# Finding the share of Cs replaced by K at which CsAu (CsCl type) reaches a target volume per atom

For CsAu (CsCl type), the share of Cs replaced by K is sought at which the volume per atom comes to 38.9 Å³, with a tolerance of 0.4 Å³. Each run is an r2SCAN calculation in VASP 6.6.1. Calculations are available only at 0, 25, 50, 75 and 100 %.

A first calculation at 25 % yields 37.3 Å³.

Since the result is too low and its dependence on the setting is not yet known, a second run follows at 0 %. It yields 39.2 Å³.

This meets the target 38.9 Å³ within the tolerance, and no further run is needed.